# Search for a given surface energy among films with (111) faces

Calculations with PET-OMat-S in UPET 0.3.1, done one candidate at a time, are used to find which of 11 films with (111) faces has a surface energy of 2.031 J/m² within 0.050 J/m². The table lists the mean nearest-neighbour distance for each candidate, known from earlier calculations.

| candidate | crystal structure | film | mean nearest-neighbour distance (Å) |
|---|---|---|---|
| Cu3Pd(111) | Cu3Au type | 8.6 Å | 2.59 |
| MnCo3(111) | Cu3Au type | 7.9 Å | 2.42 |
| NiCu2(111) | fluorite | 9.5 Å | 2.33 |
| Co(111) | fcc | 14.0 Å | 2.46 |
| GaFe3(111) | Cu3Au type | 8.4 Å | 2.53 |
| Na2Te(111) | antifluorite | 8.4 Å | 3.13 |
| ZnPt3(111) | Cu3Au type | 4.5 Å | 2.72 |
| Fe3Ni(111) | Cu3Au type | 6.0 Å | 2.45 |
| Mn8N(111) | Fm-3m | 12.4 Å | 2.03 |
| NbZn3(111) | Cu3Au type | 6.8 Å | 2.71 |
| AlCu3(111) | Cu3Au type | 4.3 Å | 2.59 |

In earlier results for films with (111) faces, crystals whose mean nearest-neighbour distance is larger mostly had a lower surface energy. The search follows this rule within the family.

For GaFe3(111), the first candidate, the calculation gives 1.814 J/m².

Since the result falls short of the target, Fe3Ni(111) follows, its mean nearest-neighbour distance being smaller at 2.45 Å. The result is 2.221 J/m².

A straight line through the last two results puts the target at a mean nearest-neighbour distance of about 2.49 Å. Of the remaining candidates, Co(111) comes nearest (2.46 Å) and gives 2.062 J/m².

The search ends here, since this crystal meets the target of 2.031 J/m².